Finding a crystal with a chosen density among crystals of space group Cm

One at a time, candidates from 12 crystals of space group Cm are calculated with PBEsol in VASP 6.6.1, until one shows a density of 2.92 g/cm³ within 0.30 g/cm³. The candidates and their known mean atomic mass are as follows:

\begin{tabular}{lr}
\hline
candidate & mean atomic mass (u) \\
\hline
TaNb3N4 & 64.5 \\
Nb2AsP & 72.9 \\
MgCd2HgS4 & 72.2 \\
CaMg2CdS4 & 41.2 \\
Mg10TeSe8S & 51.7 \\
MnZnTeSe & 81.7 \\
In2Cd3SnO8 & 58.1 \\
LaSb3O8 & 52.7 \\
In4AsN3 & 72.0 \\
Zr2Hf4CN5 & 81.5 \\
Si3Sn2C & 55.6 \\
Mg4ZnCdO6 & 30.9 \\
\hline
\end{tabular}

The choice is guided by a trend seen in earlier results for crystals of space group Cm: those with a higher mean atomic mass mostly show a higher density. The calculation for Mg10TeSe8S, the first candidate, gives 3.25 g/cm³. The result is above the target. The next candidate, CaMg2CdS4, has a lower mean atomic mass of 41.2 u and gives 2.75 g/cm³. This is the crystal the search was looking for, found after two runs.